The goal is the pressure that brings the band gap of Ce3ZrO8 (C2/m) to 2.19 eV, with a tolerance of 0.01 eV. The runs use PBE in CP2K. The crystal structures come from a prior relaxation with PBEsol. We can run calculations only at 0, 5, 10 and 20 GPa.

At 5 GPa, the first calculation yields 2.11 eV. This is too low, and one run does not show which way to move, so the second run goes to 0 GPa. It gives 2.02 eV. A straight line through the last two runs reaches the target at about 9.4 GPa. The nearest available setting is 10 GPa, which gives 2.19 eV. That is within the tolerance, which ends the search after three runs.